## Step by step: choosing the biaxial strain in the (11-20) plane for a wanted band gap in CdS (NiAs type)

Our goal was a band gap of 0.80 eV, within 0.01 eV, for CdS (NiAs type). The question was which biaxial strain in the (11-20) plane gave this, and we found out by calculation with rSCAN in Quantum ESPRESSO. All structures had been relaxed with PBE before we ran the calculations described here. We could only run calculations at 0, +1, +2 and +3 %, so we limited the search to these settings.

We began with a run at 0 %, which gave 0.90 eV. We had started at one end of the range, and the result there was already too high. Because no setting lay further out on that side, the search could only continue in the other direction. The next run used +1 % and returned 0.80 eV. This was within the tolerance, so the search stopped here.